# Control of the Fermi velocity of Pt (fcc) through the pressure

This section determines the pressure at which Pt (fcc) has a Fermi velocity of 4.17 ×10⁵ m/s, to within 0.01 ×10⁵ m/s, using PBE calculations in Quantum ESPRESSO. Only a fixed set of settings could be run, namely 0, 1.5, 3, 4.5 and 6 GPa.

At 0 GPa, the first calculation yielded 4.13 ×10⁵ m/s.

At the extreme setting used first, the result came out too low. This left settings on one side only, and the following run, at 3 GPa, gave 4.20 ×10⁵ m/s.

From a straight line through the previous two runs, I estimated about 1.7 GPa. The nearest setting available was 1.5 GPa, where the value came out as 4.17 ×10⁵ m/s.

With this value inside the tolerance, I ended the search, having made three runs.